For HfO2 (Pca2_1), the pressure giving a lattice parameter b of 4.9975 Å, with a tolerance of 0.0030 Å, was searched for. The calculations were carried out at the PBEsol level using VASP. For this search, computations are limited to the settings 0, 2.5, 5, 7.5 and 10 GPa.

The first run, at 10 GPa, gave 4.9342 Å. A value that is too low has been obtained up to this point. Since pressure usually shortens the lattice parameters, the setting 5 GPa is selected next, and the result is 4.9654 Å. According to a straight line through the last two runs, the target lies at about -0.1 GPa. The closest setting available, 0 GPa, gave 4.9980 Å. The target of 4.9975 Å is thus met within the tolerance, and the search is ended after three runs.